Calculations with r2SCAN+D3(BJ) in VASP are used to find the biaxial strain in the (0001) plane that brings the volume per atom of SnSeS (P6_3mc) to 25.022 Å³, within 0.050 Å³. Calculations can be done at 0, +1, +2 and +3 % and at no other setting.

The first run, at 0 %, gives 24.697 Å³.

It is known that stretching a crystal usually gives it more volume. With the current value too low, the search continues at +1 %, which yields 25.006 Å³.

This agrees with 25.022 Å³ to within the tolerance, and the search is complete.